# Searching among crystals that contain niobium for a given band gap

Among 11 crystals that contain niobium, which reaches a band gap of 3.8 eV to within 0.1 eV? GPAW calculations with HSE06@PBE, one candidate at a time, will tell. Structures were relaxed beforehand with PBE+D3(BJ). Already available for every candidate is its mean atomic mass:

<table>
<tr><th>candidate</th><th>mean atomic mass (u)</th></tr>
<tr><td>NaLiNb2Br12 (Pc)</td><td>73.4</td></tr>
<tr><td>NbIBrO (C2)</td><td>78.9</td></tr>
<tr><td>LuNbP2I2 (Pm)</td><td>97.3</td></tr>
<tr><td>Nb2O5 (Pbam)</td><td>38.0</td></tr>
<tr><td>NbInP2Br2 (Pm)</td><td>71.6</td></tr>
<tr><td>NbBiCl8 (P2)</td><td>58.5</td></tr>
<tr><td>NbSbO4 (Pmn2_1)</td><td>46.4</td></tr>
<tr><td>NbBiC2 (R3m)</td><td>81.5</td></tr>
<tr><td>NbAlBr2N2 (Pm)</td><td>51.3</td></tr>
<tr><td>NaNbSb2O6 (P4mm)</td><td>45.5</td></tr>
<tr><td>NaNbCl6 (P2_1/c)</td><td>41.1</td></tr>
</table>

Among crystals that contain niobium, a higher mean atomic mass has mostly gone with a smaller band gap in earlier results, and the search uses this. NbBiCl8 comes first and gives 3.0 eV. Too low, so next comes a crystal with a lower mean atomic mass: NaNbSb2O6, at 45.5 u. It gives 1.6 eV. The result for NaNbSb2O6 moved away from the target, against the rule of thumb, so the mean atomic mass is not all that matters. Since that is too low, Nb2O5, with a lower mean atomic mass of 38.0 u, is next. Result: 4.5 eV. A straight line through the last two results puts the target at a mean atomic mass of about 39.8 u. Nearest among the rest is NaNbCl6 (41.1 u), which gives 3.9 eV. It meets the target 3.8 eV, and the search ends with this crystal.